Finding the shear strain between [110] and [001] that gives SiGe (zinc blende) a chosen band gap

The shear strain between [110] and [001] is adjusted until the band gap of SiGe (zinc blende) lies within 0.020 eV of 0.658 eV. Each run uses PBE as implemented in GPAW. Structural relaxation preceded these calculations and was done with r2SCAN. The available runs cover the settings 0, +1.8, +3.6 and +5.4 %. No other setting can be run.

A first calculation is made at +3.6 %. It yields 0.443 eV. The value falls short of the target. A second setting, +1.8 %, is tried to see how the result responds. It gives 0.561 eV.

A straight line through the last two runs reaches the target at about +0.3 %. The nearest available setting is 0 %, which gives 0.649 eV. The target was 0.658 eV, and this result lies within the tolerance. The search therefore ends.